Which of the crystals that contain aluminium has the wanted formation energy?

Among 10 crystals that contain aluminium, one with a formation energy of -0.294 eV/atom, within 0.070 eV/atom, is wanted. The calculations are done with PBE+U in VASP, candidate by candidate.

Here are the candidates with their mean atomic mass, which is known in advance.

```
candidate,structure,mean atomic mass (u)
Gd2Al2Re3B4,C2/c,88.2
AlNi2O4,spinel,29.8
Gd3MnAlS7,P6_3,64.8
Gd6Al16Os7,Fm-3m,93.3
AlGaNi3O6,Cm,33.5
Gd2Al6CuHg,P4mm,74.1
Eu2AlAu2,P4/mbm,145.0
Eu2Al3Hg6,R-3c,144.4
Sr2AlCoO5,Ima2,37.9
V3AlCu3O8,C2/m,33.2
```

We can narrow the search with a trend seen in earlier results for crystals that contain aluminium: those with a higher mean atomic mass mostly also have a higher formation energy.

First, we calculate Gd2Al2Re3B4. The result is -0.066 eV/atom. Since the result is above the target, we look for a lower mean atomic mass. Gd2Al6CuHg, at 74.1 u, gives -0.363 eV/atom. The search ends here, as this crystal matches what we were looking for.